# Which of the films with (11-20) faces that contain selenium reaches the wanted minimum direct gap

The goal is to find, among 10 films with (11-20) faces that contain selenium, one with a minimum direct gap of 1.188 eV ± 0.070 eV. Each candidate is calculated with PBEsol in VASP 6.6.1.

The table lists the mean nearest-neighbour distance of each candidate, taken from earlier calculations.

```
candidate          crystal structure   film  mean nearest-neighbour distance (Å)
GaAgTeSe(11-20)                 P3m1  5.8 Å                                 2.51
Mg3HgSe2S2(11-20)               P3m1  8.3 Å                                 2.46
InAgSe2(11-20)                  R-3m  7.9 Å                                 2.45
CdHgSeS(11-20)                  P3m1  8.5 Å                                 2.52
Mg3ZnSe4(11-20)                 R-3m  9.6 Å                                 2.53
NaInSe2(11-20)                  R-3m  9.9 Å                                 2.70
Zn2BeSeS2(11-20)                P3m1  7.5 Å                                 2.19
ZnBeCdSe3(11-20)                P3m1  7.9 Å                                 2.33
Zn5SeS4(11-20)                   R3m  7.7 Å                                 2.28
Sn2PbTe2Se(11-20)               P3m1  6.6 Å                                 2.82
```

The choice of candidate follows a trend seen in earlier results for films with (11-20) faces that contain selenium: a larger mean nearest-neighbour distance mostly comes with a smaller minimum direct gap.

We start with Mg3ZnSe4(11-20). Its minimum direct gap comes out as 0.724 eV. The result is below the target. We move to a smaller mean nearest-neighbour distance and try InAgSe2(11-20) (2.45 Å), which gives 2.223 eV. A straight line through the last two results puts the target at a mean nearest-neighbour distance of about 2.51 Å. Of the remaining candidates, GaAgTeSe(11-20) comes nearest (2.51 Å) and gives 1.235 eV. This is the crystal the search was looking for.